In this exercise we ask at which strain along a shortest lattice vector under uniaxial stress the mean nearest-neighbour distance of NaSbTeSe (single layer) reaches 2.744 Å, within 0.001 Å. We answer the question with PBEsol calculations in GPAW 26.7.0. Only -2.4, -1.2, 0, +1.2 and +2.4 % are available as settings for the runs, and any answer must be chosen from among them.

A first run at 0 % gives a value of 2.748 Å. Our current result is too high, and we know that stretching a crystal usually moves its atoms apart. This tells us which side of the range to search, and the next run, with -2.4 %, gives 2.741 Å. If we draw a straight line through the two most recent results, it meets the target near -1.4 %. We therefore run at -1.2 %, the closest setting we can use, and get 2.744 Å. This meets the target of 2.744 Å within the tolerance, and the search is complete.